Adjusting the uniaxial stress of MgCu4Sn (F-43m) by varying the strain along [110] under uniaxial stress

The task is to find the strain along [110] under uniaxial stress at which MgCu4Sn (F-43m) has a uniaxial stress of -3.43 GPa, allowing a deviation of 0.30 GPa. To do so, we perform calculations with PBEsol in VASP. The calculations can be carried out only at the following settings: -2, -1, +1 and +2 %.

At -1 %, the calculated value is -1.75 GPa. Our result is too high, and we use what is known to decide the next step. As more stretching needs more tensile stress, the appropriate setting is -2 %. With it we obtain -3.62 GPa. The value agrees with the target of -3.43 GPa within the tolerance, which concludes the search after two runs.